The question here is at which share of Mg replaced by Li the lattice parameter c of BaCaMg2Zn2 (Amm2) reaches 10.4014 Å, to within 0.0050 Å. We answer it with PBE calculations in SIESTA 5.4.2. The calculations can only be run at the following settings: 0, 25, 50, 75 and 100 %.

At 75 %, the starting point, the calculation yields 10.3584 Å. The value is too low so far. Since one result says nothing about the direction, we try a second setting, 50 %, and obtain 10.3861 Å. A linear estimate from the last two runs puts the target at roughly 36 %. The nearest setting available is 25 %, and the run there yields 10.3984 Å. The value is within the tolerance, which completes the search after three runs.